The task is to find the biaxial strain in the (001) plane at which the band gap of Sr2ZrHfO6 (P4/mbm) reaches 5.565 eV, within 0.010 eV. Calculations with HSE06@PBE in GPAW answer it. Relaxation of the structures was done first, with PBE. Settings are fixed in advance. They are -2.4, -1.2, 0, +1.2 and +2.4 %, and runs are possible at these only.

At 0 %, the first calculation gives 5.629 eV.

The result lies above the target. A second setting is needed to see the trend. At -1.2 %, the value is 5.699 eV.

A linear estimate from the last two runs points to about +1.1 %. The closest setting that can be used is +1.2 %. The result there is 5.570 eV.

The result meets the target of 5.565 eV within the tolerance. The search stops after three runs.